This section finds the biaxial strain in the (001) plane that gives BiSb3Te2Se4 (Pm) a density of 6.39 g/cm³, within 0.01 g/cm³. All runs used PBE+D3 as implemented in VASP 6.6.1. Only 0, +0.8, +1.6 and +2.4 % are available as settings for the runs.

At +2.4 %, the result is 6.35 g/cm³.

It is known that stretching a crystal usually lowers its density. The result so far was too low, so the next setting was +1.6 %. This gave 6.39 g/cm³. This meets the target within the tolerance. The search required two runs.